For SnSb (rock salt), the biaxial strain in the (001) plane is sought at which the maximum zone-centre phonon frequency without LO shift equals 95.2 cm⁻¹ within a tolerance of 1.0 cm⁻¹. The calculations are done with PBEsol in VASP 6.6.1. Runs are possible at 0, +0.8, +1.6 and +2.4 %, and at no intermediate or other setting.

The first run, at +1.6 %, gives 101.6 cm⁻¹.

This value is too high. Since a single run does not show in which direction to move, a second run is made at +2.4 %. It gives 108.0 cm⁻¹.

A straight line through the last two runs reaches the target at about +0.80 %. The nearest available setting is +0.8 %, which gives 94.5 cm⁻¹.

This lies within the tolerance of the target value, and no further runs are needed.

The following table records each of the runs described above, in the order in which they were made.

\begin{tabular}{lr}
\hline
strain (\%) & max. phonon at Γ, no LO shift (cm⁻¹) \\
\hline
1.6 & 101.6 \\
2.4 & 108.0 \\
0.8 & 94.5 \\
\hline
\end{tabular}